Candidate search for a specified formation energy among crystals that contain gallium

Calculations with PET-OMAD-S in UPET 0.3.1 were run on one candidate at a time to find which of 12 crystals that contain gallium had a formation energy of -0.1410 eV/atom, within 0.0300 eV/atom.

The candidates and their known mean atomic mass were as follows.

\begin{tabular}{lrr}
\hline
candidate & structure & mean atomic mass (u) \\
\hline
Ga2InBiAs2 & P3m1 & 102.2 \\
AlGa5Sb6 & P3m1 & 92.2 \\
Sc2AlGa3 & R-3m & 54.3 \\
AlGa3As2N2 & Cmm2 & 51.8 \\
Al2Ga2P3N & Pm & 37.5 \\
Li2Ga5 & P4/mbm & 51.8 \\
GaAl3N4 & P6\_3mc & 25.8 \\
GaCdSbSe & R3m & 95.7 \\
ScGa2InN4 & P3m1 & 44.4 \\
GaInAsP & P3m1 & 72.6 \\
Al4GaAs2P3 & Imm2 & 42.0 \\
YScGa4N6 & Cm & 41.4 \\
\hline
\end{tabular}

In earlier results for crystals that contain gallium, a higher formation energy was mostly found where the mean atomic mass was higher. This trend guided the search.

The first candidate was Li2Ga5, with a formation energy of -0.1877 eV/atom. The result was below the target, so the next candidate had a higher mean atomic mass. This was Sc2AlGa3 (54.3 u), which gave -0.5526 eV/atom. Contrary to the rule of thumb, Sc2AlGa3 moved the result away from the target. This showed that mean atomic mass alone did not decide the outcome, and the search went on. Since the last result fell short of the target, AlGa5Sb6 was tried next, as its mean atomic mass of 92.2 u was higher. It gave -0.1226 eV/atom. This crystal was accepted as the one sought, which ended the search.